We look for a crystal with a formation energy of -0.4835 eV/atom, give or take 0.1000 eV/atom, among 9 crystals that contain hafnium. The formation energy is computed for one candidate after another, with PBEsol in VASP.

From earlier calculations, the mean nearest-neighbour distance is already known for every candidate:

| candidate | structure | mean nearest-neighbour distance (Å) |
|---|---|---|
| HfNb4N5 | Immm | 2.180 |
| ZrHfC2 | C2/m | 2.313 |
| HfSnTe4 | I-4 | 2.735 |
| Zr2HfC3 | I4/mmm | 2.314 |
| ZrHf2GeO8 | C222 | 1.975 |
| Zr2HfNbO8 | I-42m | 2.039 |
| SrCaHfIrO6 | I-4 | 2.101 |
| MgHfAl4N6 | Cm | 1.911 |
| ZrHfNb2N4 | P2/m | 2.216 |

Past results for crystals that contain hafnium point the way: a larger mean nearest-neighbour distance has mostly come with a higher formation energy, and the choice follows from that.

The search begins with HfNb4N5. Its formation energy is -1.3920 eV/atom. That is too low, so a crystal with a larger mean nearest-neighbour distance is next: Zr2HfC3, whose mean nearest-neighbour distance is 2.314 Å. It gives -0.9638 eV/atom. Too low a value calls for a larger mean nearest-neighbour distance. The candidate HfSnTe4, with 2.735 Å, is calculated next and gives -0.1860 eV/atom. We are closing this search with no hit. Judging by the results so far and the rule we searched by, the mean nearest-neighbour distance of the wanted crystal should lie between 2.314 Å and 2.735 Å. None of the untried candidates has a mean nearest-neighbour distance in that interval. The closest was HfSnTe4, with -0.1860 eV/atom.